Locating a chosen minimum direct gap among crystals of four elements

We screen 9 crystals of four elements for a minimum direct gap of 1.75 eV, with a tolerance of 0.05 eV. Each calculation uses GLLB-SC in GPAW 26.7.0 and treats a single candidate. Before computing these properties, we relaxed each structure with r2SCAN+D3(BJ). The table below lists the known mean atomic mass of each candidate.

```
candidate   structure  mean atomic mass (u)
WMoSe3S            Cm                 91.46
AgCNO          P2_1/m                 37.47
BiSbTeSe2         R3m                123.26
SiSn3Se4S4      P-3m1                 69.03
Mo4Te6SeS          Pm                105.04
GeSnSe3S         P3m1                 76.72
W2MoSeS5           Cm                 78.10
BiSbTe2Se        C2/m                132.98
HfSn2SeS5          Cm                 72.80
```

In earlier results for crystals of four elements, a higher mean atomic mass usually accompanies a smaller minimum direct gap. Candidates are chosen with this in mind.

BiSbTeSe2 is calculated first. The result is 0.78 eV. Since the value is below the target, we try Mo4Te6SeS, with a lower mean atomic mass of 105.04 u. This gives 0.82 eV. The result is too low. We therefore pick a crystal with a lower mean atomic mass: WMoSe3S, at 91.46 u. It gives 1.75 eV. This lies within the tolerance, so this crystal is the one looked for.